## The formation energy of crystals of space group Imm2: a search for a given value

Among 12 crystals of space group Imm2, a crystal with a formation energy of -1.602 eV/atom within 0.100 eV/atom is sought. The candidates are calculated one after another with SevenNet-l3i5 in SevenNet 0.13.0. The mean atomic mass is already known for each candidate and is listed in the following table.

| candidate | mean atomic mass (u) |
|---|---|
| Si2N2O | 20.0 |
| Ag2Au6Sn | 168.5 |
| YScGaN3 | 40.9 |
| Ca3Al2GaSb | 52.2 |
| Ti3MoN2 | 44.6 |
| SrCaTa2O6 | 58.6 |
| SrCaTi2O6 | 31.9 |
| ZnCdHgSe3 | 102.5 |
| GeSb2Te2Se2 | 104.2 |
| TaVN2 | 65.0 |
| Al5AsP4 | 33.4 |
| Ga2In3As5 | 85.9 |

Earlier results indicate that, within crystals of space group Imm2, the formation energy mostly rises with the mean atomic mass: those with a higher mean atomic mass have a higher formation energy. The search was directed on this basis.

For TaVN2, the first crystal calculated, the formation energy comes out as -1.078 eV/atom. This result is too high, so a crystal with a lower mean atomic mass is taken next: Ti3MoN2, with a mean atomic mass of 44.6 u. It gives -1.112 eV/atom. To lower the result, a crystal with a lower mean atomic mass is selected: Si2N2O (20.0 u). Its calculation yields -1.638 eV/atom. This crystal is therefore the one that was sought, and the search was concluded after three runs.